The in-plane stress of Cd2SeS (I2_12_12_1) depends on the biaxial strain in the (001) plane. Target: -0.5 GPa, tolerance 0.1 GPa. Each run is a PET-OMat-S calculation in UPET. Runs are possible at -2, -1, +1 and +2 % only.

Start at -2 %. Result: -1.0 GPa.

Current result: too low. From physics, more stretching needs more tensile stress. So the search moves to -1 %. Result: -0.5 GPa. The target was -0.5 GPa. This result is within the tolerance, so the search stops.